## Finding the pressure that gives CuAu (P4/mmm) a chosen volume per atom

I tried to determine the pressure at which CuAu (P4/mmm) reaches a volume per atom of 15.22 Å³, allowing a deviation of 0.04 Å³. All runs were done with PBE in the unnamed plane-wave code. Only -2, -1, 0, 0.9, 2.1, 4.5, 9, 15, 22.5 and 30 GPa could be used as settings in my runs.

My first run, at 0 GPa, gave 15.01 Å³. The value so far was too low. Since pressure lowers the volume per atom, I moved to -2 GPa, which gave 15.23 Å³. That is close enough to the target of 15.22 Å³, and the search ended after two runs. If I interpolate between the runs, exactly 15.22 Å³ would be reached at about -1.909 GPa.